# On the biaxial strain in the (0001) plane required for a specified strain normal to the plane in Pt5Te3Se6S (P3m1)

This section seeks the biaxial strain in the (0001) plane for which Pt5Te3Se6S (P3m1) attains a strain normal to the plane of 0.725 %, allowing a deviation of 0.100 %. The strain normal to the plane is calculated with rev-vdW-DF2 using VASP 6.6.1. Runs were possible at -1, -0.5, +0.5 and +1 % only, and the discussion below is confined to these settings.

A first run is made at -1 %, yielding 1.569 %. At +0.5 %, the calculation gives -0.746 %. This setting was selected because the preceding value was too high and because a crystal that is stretched in a plane usually gets thinner across it.

The straight line defined by the last two results crosses the target at roughly -0.45 %. The run at -0.5 %, the nearest setting, gives 0.747 %. With this result, the target of 0.725 % is met within the tolerance, and the search concludes after three runs.